# The strain along [001] under uniaxial stress that gives LiMnAsO4 (I-4) a chosen uniaxial stress

For LiMnAsO4 (I-4), the aim is to locate the strain along [001] under uniaxial stress at which the uniaxial stress equals 0.182 GPa within 0.040 GPa. The runs below were done with PBE in VASP 6.6.1. Calculations for this entry are available only at -1.6, -0.8, +0.8 and +1.6 %.

At +1.6 %, the starting point, the calculation yields 0.391 GPa. So far the result is too high. It is known that more stretching needs more tensile stress, so −0.8 % is the natural next step, and it gives −0.190 GPa.

A linear estimate from the last two results puts the target near +0.74 %, so the next run is at +0.8 %, the closest setting available, and gives 0.191 GPa. This result lies within the tolerance, and the search ends.